Calculations with HSE06 in VASP 6.6.1, carried out for one candidate at a time, are used to find which of 13 films with (100) faces has an ionisation energy of 5.9 eV within 0.2 eV. All structures had been relaxed with PBE prior to the calculations reported here. Earlier calculations give the band gap of each candidate, as listed in the following table.

| candidate | crystal structure | film | band gap (eV) |
|---|---|---|---|
| Al2InAs2P(100) | Imm2 | 8.2 Å | 1.929 |
| Al3SbAs2(100) | I-4m2 | 6.3 Å | 0.541 |
| SiO2(100) | P4_12_12 | 7.6 Å | 7.383 |
| Si2GeN4(100) | P2_1/m | 13.5 Å | 2.122 |
| ZrHfO4(100) | I-4m2 | 4.0 Å | 6.126 |
| B2Te5(100) | I4/m | 16.0 Å | 1.172 |
| GeSnO4(100) | P-42_1m | 7.0 Å | 3.135 |
| In3SbAsP(100) | Imm2 | 11.1 Å | 1.041 |
| MgZnTe2(100) | Pmn2_1 | 8.9 Å | 3.106 |
| Al2AsP(100) | P-4m2 | 6.0 Å | 0.968 |
| Sn4PbSe5(100) | I4/mmm | 8.6 Å | 1.300 |
| YTaO4(100) | I-4m2 | 4.0 Å | 5.891 |
| SrBiBrO2(100) | Cmcm | 11.7 Å | 2.717 |

For films with (100) faces, previous results show a higher ionisation energy in most cases where the band gap is larger. This relation directs the search.

Calculated first, MgZnTe2(100) has an ionisation energy of 6.2 eV. Since the result is too high, SrBiBrO2(100) is chosen next for its smaller band gap (2.717 eV). Its calculation yields 6.9 eV. With SrBiBrO2(100), the result moves away from the target, which shows that the band gap is not all that counts. The search is continued. A result above the target calls for a crystal with a smaller band gap. The next candidate, Sn4PbSe5(100) (1.300 eV), gives 4.9 eV. The last two results, taken on a straight line, point to a band gap of about 2.009 eV. The closest remaining crystal, Al2InAs2P(100) with 1.929 eV, gives 5.8 eV. With its result inside the tolerance, this crystal is the one sought, and no further candidates are examined.